At which share of Ge replaced by Si does the formation energy of GeSeS (Pc) reach -0.30 eV/atom, within 0.01 eV/atom? Calculations with LDA in GPAW answer this. Each candidate setting must come from this list: 0, 25, 50, 75 and 100 %.

A first calculation at 100 % yields -0.55 eV/atom. No setting lies past the first one, and that first run gives a value that is too low. The search therefore turns to the remaining side and tries 50 %, which produces -0.43 eV/atom.

The direction is right, the distance not yet. At 25 %, the value is -0.37 eV/atom. The last step went the right way but not far enough, so we move on to 0 %. It gives -0.30 eV/atom. This one is within the tolerance, and the search finishes.